In this part I wanted to find out at which pressure the lattice parameter c of SiC (P3m1) reaches 35.13 Å, within 0.02 Å. To answer this I ran calculations with CHGNet 0.3.0 in the chgnet package. Only 0, 2.5, 5 and 7.5 GPa could be used as settings in my runs.

The first calculation was at 0 GPa, and the result was 35.41 Å. The value so far was too high. Since pressure usually shortens the lattice parameters, I moved to 2.5 GPa, which gave 35.26 Å.

I drew a straight line through my last two results, which crosses the target near 4.7 GPa. The nearest setting available was 5 GPa, giving 35.13 Å. That is close enough to the target of 35.13 Å, and the search ended after three runs.